**Matching a target band gap within crystals of space group I-4**

Candidates from 10 crystals of space group I-4 are calculated one by one with PBEsol+D3 in SIESTA 5.4.2 until one has a band gap of 1.685 eV within 0.060 eV. Known values of mean atomic mass for the candidates are given below.

\begin{tabular}{lr}
\hline
candidate & mean atomic mass (u) \\
\hline
AlGaCu2Te4 & 91.77 \\
Mg5Te4Se & 71.09 \\
Cd5Te4Se & 115.14 \\
GaAg2BTe4 & 100.83 \\
Ga5Sb4P & 86.66 \\
HgAl2Se4 & 81.49 \\
Al2AgAuS4 & 60.88 \\
Zn5Te4Se & 91.63 \\
AlIn4SbAs4 & 90.77 \\
GeSnTe4 & 116.96 \\
\hline
\end{tabular}

Among crystals of space group I-4, a higher mean atomic mass has mostly gone with a smaller band gap in earlier results. The choice is guided by this. The first candidate, Zn5Te4Se, gives 1.360 eV. Since the result is too low, we turn to a lower mean atomic mass and take HgAl2Se4 (81.49 u). It gives 1.648 eV. The search therefore ends here, with this crystal as the one sought.